Crystals of space group P-3m1: selection by mean nearest-neighbour distance

A search was made among 14 crystals of space group P-3m1 for a mean nearest-neighbour distance of 2.4665 Å, within 0.0200 Å, with each candidate calculated in turn using rev-vdW-DF2 in VASP 6.6.1.

The candidates are listed below together with their mean atomic mass, which was known in advance.

```
candidate    mean atomic mass (u)
Hf3Te2Se4                     123
AlSb2PTe5                     104
Co3Ni2Ru                       66
Zr2SnTe6                      119
Ti3Te2Se4                      79
Si3H                           21
Pt2Se3S                       110
Zr3Te2Se4                      94
ScInGe2Te5                    105
HfVSe2S2                       75
Mg2Al2Te2S3                    50
ReWTe4                        147
Ba2Bi2Se5                     121
SnSeS                          77
```

Earlier results for crystals of space group P-3m1 showed that those with a higher mean atomic mass mostly had a larger mean nearest-neighbour distance, and this guided the choice of candidates. Starting with Si3H, the calculation gave 1.9312 Å. Being too low, the result led to the choice of Ti3Te2Se4, a crystal with a higher mean atomic mass of 79 u, which yielded 2.5996 Å. By a linear estimate from the two latest results, the target corresponds to a mean atomic mass of about 67 u. The closest remaining candidate, Co3Ni2Ru at 66 u, yielded 2.4758 Å. This result identified the crystal that had been sought, after three runs.